Which of 9 crystals of space group R3m has a transverse speed of sound of 3.21 km/s, within 0.06 km/s? The transverse speed of sound is calculated with PET-OMat-S in UPET 0.3.1 for one candidate at a time. Below, each candidate is listed with its mean atomic mass, which is already known.

```
candidate,mean atomic mass (u)
CdCuS2,60
Si3Ge3SnC,54
AlIn4Sb2P3,82
Ga5AsN4,48
GaIn4P5,68
AgSbS2,73
GaBSbAs,69
LiFe3Co3SiGe3,54
Mg2TeSe,64
```

The choice of candidates rests on earlier results for crystals of space group R3m: in these, a higher mean atomic mass usually comes with a lower transverse speed of sound.

For GaIn4P5, the first candidate, the calculated transverse speed of sound is 2.71 km/s. This is too low, so a crystal with a lower mean atomic mass comes next: CdCuS2, with a mean atomic mass of 60 u. It gives 1.77 km/s. Contrary to the rule of thumb, the result for CdCuS2 moved away from the target. The mean atomic mass does not settle the matter, so further candidates follow. To raise the value, a crystal with a lower mean atomic mass is needed. Ga5AsN4, with 48 u, gives 3.29 km/s. To bring the value down, a crystal with a higher mean atomic mass is needed. Si3Ge3SnC, with 54 u, gives 3.20 km/s. The result agrees with 3.21 km/s within the tolerance, which identifies this crystal as the one sought.